For Si7Sn (P-43m), at which biaxial strain in the (001) plane does the volume per atom come to 22.01 Å³ within 0.03 Å³? This is settled by PBE calculations in GPAW. For reference, the available settings are -1, -0.5, 0, +0.5 and +1 %, and no others.

We begin at 0 %, which gives 22.14 Å³.

Current result too high. Physically, stretching a crystal usually gives it more volume. That points towards −1 %, which returns 21.86 Å³.

Drawing a straight line through the last two points puts the target near −0.46 %. We run the nearest available setting, −0.5 %, and get 22.00 Å³.

This meets the target of 22.01 Å³ to within the tolerance, and the search ends.

All runs so far, in the order they were made:

```
strain (%),volume per atom (Å³)
0,22.14
-1,21.86
-0.5,22.00
```